Determination of the pressure at which K2Li2AsBr (R3m) attains a prescribed density

This problem asks for the pressure that brings the density of K2Li2AsBr (R3m) to 2.169 g/cm³, within 0.010 g/cm³. Each run is a PBEsol calculation in VASP. Calculations can be carried out only at the following settings: 0, 0.5, 1 and 2 GPa.

The initial calculation at 0 GPa yields 2.096 g/cm³. The current value is too low. It is known that pressure raises the density, so the search continues with 1 GPa, which yields 2.233 g/cm³.

Drawing a straight line through the last two points puts the target near 0.53 GPa. The next run is therefore made at 0.5 GPa, the nearest available setting, and gives 2.167 g/cm³. This lies within the tolerance of the target value, and no further runs are needed.